The task is to determine the biaxial strain in the (001) plane that brings the band gap of ZrHf2S6 (C2/m) to 1.74 eV, allowing a deviation of 0.01 eV. Each run is an HSE06@PBE calculation in GPAW 26.7.0. The geometries used here come from an earlier relaxation with PBE+D3(BJ). Consider only -1, -0.5, 0, +0.5 and +1 %, since runs at any other setting are not possible here.

The run at 0 % returns 1.67 eV.

This is too low. One run does not show which direction raises the value, so a second run is made at -1 %. It gives 1.60 eV.

From the last two runs, a linear estimate gives +1.00 %. The run at the nearest setting, +1 %, yields 1.74 eV.

This lies within the tolerance, and the search ends.